Finding the biaxial strain in the (001) plane at which LaRu4P12 (Im-3) reaches the wanted mean nearest-neighbour distance

The question was what biaxial strain in the (001) plane brings the mean nearest-neighbour distance of LaRu4P12 (Im-3) to 2.382 Å, give or take 0.001 Å. I searched for the answer with optB88-vdW in CP2K. Runs are possible only at -1.5, -1, -0.5 and 0 %.

I started at 0 % and got 2.390 Å. The last result was too high, and since stretching a crystal usually moves its atoms apart, -1 % was the sensible next setting. That run gave 2.374 Å. A linear estimate from the two latest runs gives about -0.50 %. The nearest available setting is -0.5 %, and there the result was 2.382 Å. Close enough to the target, so I stopped here.